Question: at which biaxial strain in the (001) plane does the strain normal to the plane of C (diamond) reach -0.54 %, within 0.08 %? Calculations with AIREBO in LAMMPS answer it. Runs are possible only at -3, -1.5, +1.5 and +3 %.

The search starts at -3 %, which gives 0.92 %. The value so far is too high. Since a crystal that is stretched in a plane usually gets thinner across it, the next run uses +1.5 %, which gives -0.36 %. The last step moved toward the target but fell short, so the next run is at +3 %, further on. It gives -0.78 %. The results for +1.5 % and +3 % lie on either side of the target -0.54 %, but neither is within tolerance. The closest is +1.5 % at -0.36 %. A straight line between the two results reaches the target at about +2.1 %.